We determine the strain along [1-100] under uniaxial stress at which the volume per atom of BaSrHgAs2 (P3m1) reaches 30.96 Å³, within 0.02 Å³, using PET-MAD-S 1.6 calculations in UPET. Calculations are available only at 0, +1.5, +3 and +4.5 %.

A first run at 0 % returns 30.83 Å³. The value so far is too low. Since stretching a crystal usually gives it more volume, the next run used +3 %, which gave 31.11 Å³.

Drawing a straight line through the last two results gives about +1.4 % for the target. At +1.5 %, the nearest setting available, the result is 30.97 Å³. This value falls within the tolerance, and no further runs are needed.

The runs described above are listed below in the order in which they were made.

| strain (%) | volume per atom (Å³) |
|---|---|
| 0 | 30.83 |
| 3 | 31.11 |
| 1.5 | 30.97 |